**Locating the pressure that yields a desired density for AlGa2B3N6 (Amm2)**

At which pressure does the density of AlGa2B3N6 (Amm2) reach 3.65 g/cm³, within 0.02 g/cm³? We answer this with PBE+D3(BJ) calculations in VASP. No setting other than 0, 1.5, 3 and 6 GPa can be sampled.

At 0 GPa, the initial calculation yields 3.38 g/cm³.

The value obtained so far is too low. It is known that pressure raises the density, so the search moves to 1.5 GPa and obtains 3.53 g/cm³.

From a straight line through the last two runs, the target lies near 2.7 GPa. Running at the nearest setting, 3 GPa, yields 3.65 g/cm³.

No further adjustment is required, as this result meets the tolerance.